For RbNaTe (half-Heusler), we search for the share of Rb replaced by K that brings the band gap to 1.927 eV. A result within 0.007 eV counts as a match. The method is PBEsol, and the program is VASP 6.6.1. Only the following settings are possible for the runs: 0, 25, 75 and 100 %.

At 75 %, the first run gives 2.000 eV. The value is too high. With only one run, we do not know which direction helps. We try 25 % next and get 1.931 eV. This result is within the tolerance. The search took two runs in total.